### Worked example: searching crystals of space group R32 for a given mean nearest-neighbour distance

Using UPET and PET-OMat-S, the mean nearest-neighbour distance of 15 crystals of space group R32 is calculated candidate by candidate until one reaches 1.947 Å within 0.050 Å.

The table gives the known mean atomic mass of the candidates.

```
candidate	mean atomic mass (u)
TaNb5N6	60.8
TaW2N3	98.4
Nb3Cr3Ga2	71.8
SrZrAl2O6	32.9
Co5Os	80.8
VCrO3	30.2
LiVC2O6	17.8
LiCrC2O6	17.9
ScInO3	41.6
Ba3SrSi8	60.4
Ga7Te10	103.8
CrGaO3	33.9
VFeO3	31.0
Ta2CuAgO6	62.9
In7Te10	122.3
```

Earlier results for crystals of space group R32 show that those with a higher mean atomic mass mostly have a larger mean nearest-neighbour distance. This guides the choice of the next candidate.

For LiVC2O6, the first candidate, the result is 1.472 Å. As the value falls short of the target, the next candidate should have a higher mean atomic mass. This is Ba3SrSi8, at 60.4 u, which gives 2.752 Å. A straight line through the last two results puts the target at a mean atomic mass of about 33.6 u. Of the remaining candidates, CrGaO3 (33.9 u) comes nearest and gives 1.983 Å. That result matches the target of 1.947 Å, and the search stops after three runs.